### Adjustment of biaxial strain in its plane to reach a target mean nearest-neighbour distance in CrPSe4 (single layer)

For CrPSe4 (single layer), the biaxial strain in its plane is sought at which the mean nearest-neighbour distance equals 2.2885 Å within a tolerance of 0.0010 Å. The mean nearest-neighbour distance is calculated with PBEsol using VASP. Calculations are available only at 0, +1.5, +3 and +6 %.

Initially, a run is made at 0 %. It returns 2.2677 Å.

So far the result is too low. It is known that stretching a crystal usually moves its atoms apart. The search therefore moves to +1.5 %, and the result there is 2.2734 Å.

On a linear estimate from the last two points, the target would be met at about +5.5 %. A run at +6 %, the nearest setting available, gives 2.2891 Å.

The value is thus close enough to the target of 2.2885 Å, and the search concludes.